## Candidates among crystals of three elements for a wanted minimum direct gap

The question was which of these 9 crystals of three elements has a minimum direct gap of 1.874 eV, give or take 0.200 eV. I ran the candidates one by one with HSE06@PBE in GPAW. The structures were relaxed with PBEsol before these calculations.

Here are the candidates with their known mean atomic masses:

```
candidate  structure  mean atomic mass (u)
Cd2HgS3        I-4m2                  86.9
SrLiP       P6_3/mmc                  41.8
TaAlO4          Pnc2                  45.3
GaB2N3          Imm2                  22.2
CsBiF6           R-3                  57.0
ZnCd2Te3        P3m1                 112.2
Al2InAs3          Cm                  65.6
Ga3InN4       Pmn2_1                  47.5
AlGaS3          R-3c                  38.6
```

For crystals of three elements, earlier results show a clear trend. A higher mean atomic mass usually means a smaller minimum direct gap. So I picked candidates with that in mind.

1. The first run was for GaB2N3. It gave a minimum direct gap of 4.566 eV.
2. Too high. Next was Al2InAs3, with a higher mean atomic mass of 65.6 u. The result was 1.827 eV.

This one fits, so I stopped here.